# Which of the crystals that contain potassium has the wanted mean nearest-neighbour distance

The mean nearest-neighbour distance is to be 3.4032 Å, within 0.0500 Å, for one of 16 crystals that contain potassium. Candidates are calculated singly with PET-OMat-S, using UPET.

Each candidate's mean atomic mass is already available and is listed here.

| candidate | mean atomic mass (u) |
|---|---|
| K3TaNb2O9 (P4mm) | 41.87 |
| K3Na3Cu6As4 (Cm) | 54.20 |
| K4BeAsP (R3m) | 38.76 |
| K4Sb2O5 (Amm2) | 43.63 |
| K3Li3Bi2 (P-6m2) | 69.51 |
| K3LiO2 (Pn-3m) | 26.04 |
| KNaBr3 (R-3c) | 60.36 |
| K5AuSb2 (R-3m) | 79.50 |
| K4BeP2 (R-3m) | 32.48 |
| Cs2KScCl6 (Fm-3m) | 56.26 |
| K2La2SiC3O12 (Pm) | 30.61 |
| KNiF3 (P4/mmm) | 30.96 |
| K4ZnAsP (R3m) | 46.81 |
| CsKNaAlH6 (F-43m) | 22.80 |
| KNdMgHg (F-43m) | 102.06 |
| K2ReI6 (Fm-3m) | 113.98 |

In earlier results for crystals that contain potassium, the mean atomic mass and mean nearest-neighbour distance mostly rise together, a higher mean atomic mass going with a larger mean nearest-neighbour distance. This shapes the choice. The first candidate is K4BeAsP. Its mean nearest-neighbour distance comes out at 2.7859 Å. The result is too low, so a crystal with a higher mean atomic mass comes next: K3Li3Bi2, with a mean atomic mass of 69.51 u. It gives 3.2529 Å. A straight line through the last two results puts the target at a mean atomic mass of about 79.41 u. Of those left, K5AuSb2 is nearest (79.50 u) and gives 3.2660 Å. Too low, so KNdMgHg is tried next, with its higher mean atomic mass of 102.06 u. Result: 3.4346 Å. We have found the crystal matching 3.4032 Å, after four runs.